I searched 12 crystals of space group P6/mmm for a density of 8.81 g/cm³ within 0.30 g/cm³. The density of each candidate was computed individually with vdW-DF-cx in SIESTA 5.4.2. The mean atomic mass of each candidate is already known and is listed below.

| candidate | mean atomic mass (u) |
|---|---|
| CaZn3Cu2 | 60.6 |
| AgRu3Si2 | 77.9 |
| CaZn5 | 61.2 |
| LiC12 | 11.6 |
| YRu3Si2 | 74.7 |
| ZnBe5 | 18.4 |
| WS3 | 70.0 |
| LuPt5 | 191.7 |
| CaPd5 | 95.4 |
| WSe3 | 105.2 |
| TlBi2 | 207.4 |
| In2Tl | 144.7 |

In earlier results for crystals of space group P6/mmm, those with a higher mean atomic mass mostly had a higher density. I relied on this when choosing the next candidate.

1. I began with AgRu3Si2, which gave 8.31 g/cm³.
2. The value was too low. CaPd5 has a higher mean atomic mass (95.4 u) and gave 8.98 g/cm³.

This crystal is the one that was sought, and the search ended after two runs.